Lattice parameter c of S (P3_221) as a function of pressure

The search determines the pressure at which the lattice parameter c of S (P3_221) reaches 4.455 Å to within 0.002 Å, using PBE+D3(BJ) calculations in VASP. Values exist only at 0, 1.5, 3 and 4.5 GPa, with no intermediate settings.

A first calculation at 3 GPa yields 4.437 Å.

This is too low, and the direction is not yet known, so a second run is made at 4.5 GPa, giving 4.454 Å. As this lies within the tolerance, no further runs are needed. The search took two runs.